**Dependence of the mean nearest-neighbour distance of Cu3Pt (Cu3Au type) on pressure**

Calculations with PBEsol in VASP are used to determine the pressure at which Cu3Pt (Cu3Au type) has a mean nearest-neighbour distance of 2.596 Å, within 0.002 Å. Runs can be carried out at 0, 3, 6, 9 and 12 GPa, and at no other settings.

The search begins at 3 GPa, where the result is 2.582 Å. As the result is too low and pressure usually brings the atoms closer together, the search moves to 0 GPa. That run gives 2.595 Å. That value is acceptable, and the search is complete.